This section looks for a minimum direct gap of 1.32 eV, to within 0.07 eV, among 13 crystals that contain sulfur. The minimum direct gap of each candidate is computed separately with revTPSS in VASP. The geometries were taken from an earlier relaxation with PBEsol. The following table lists the mean atomic mass of each candidate, which is already available.

```
candidate    structure  mean atomic mass (u)
Zn3Cd2S5           R3m                  58.1
MgCd2SeS2         P3m1                  65.4
Mg3Zn2Se2S3        R3m                  45.8
KCSN              Pbcm                  24.3
Pb4Te3S             Pm                 155.5
Cd4Pb4SeS7          Cm                  98.9
SnSO             P2_13                  55.6
Cd2SeS            P3m1                  84.0
HfZnCu2S4          I-4                  62.4
FeTeS           Pmn2_1                  71.8
Sc2Ti2S7          C2/m                  37.3
Zn2SeS              Cm                  60.4
Pb5SeS4           Immm                 124.3
```

Since earlier results for crystals that contain sulfur mostly pair a higher mean atomic mass with a smaller minimum direct gap, the candidates are chosen accordingly. The first candidate is Pb5SeS4, with a minimum direct gap of 0.25 eV. The value is too low, so we turn to Cd2SeS, whose mean atomic mass is lower at 84.0 u. Its result is 0.96 eV. A straight line through the last two results puts the target at a mean atomic mass of about 63.6 u. Of the remaining candidates, HfZnCu2S4 comes nearest (62.4 u) and gives 1.69 eV. From a straight line through the two latest results, the target corresponds to a mean atomic mass of roughly 73.3 u. Among the remaining crystals, FeTeS (71.8 u) is closest. Its result is 0.58 eV. Joining the last two results by a straight line gives about 65.5 u as the mean atomic mass for the target. MgCd2SeS2, with 65.4 u, is nearest among those left and gives 1.28 eV. This result lies within the tolerance, so this crystal is the one looked for.